Matching a set minimum direct gap within a group of crystals that contain germanium

Task: find which of 11 crystals that contain germanium has a minimum direct gap of 2.72 eV within 0.10 eV, calculating the minimum direct gap with r2SCAN in the unnamed plane-wave code for one candidate at a time. Candidates with their known mean atomic mass:

```
candidate      structure  mean atomic mass (u)
MgAg2GeSe4           I-4                 78.57
GeC                 P3m1                 42.32
HfNiGe      half-Heusler                103.27
K2Au2GeSe4          Fddd                 95.63
Ge8Te4SeS3          R-3m                 79.16
Lu2GeTe            I-42d                137.54
HfGeO4             P-4m2                 52.52
GeTe           rock salt                100.11
AgGeBO4              I-4                 36.47
HgGeS               P3m1                101.76
Si2Ge              P-3m1                 42.93
```

In earlier results for crystals that contain germanium, mean atomic masses and minimum direct gaps mostly move in opposite directions, a higher mean atomic mass going with a smaller minimum direct gap. This guides the choice.

First: HfGeO4, giving 1.83 eV.

Too low, hence AgGeBO4, with mean atomic mass 36.47 u, which is lower. It gives 2.72 eV.

The result meets 2.72 eV within the tolerance, and this crystal is the one looked for.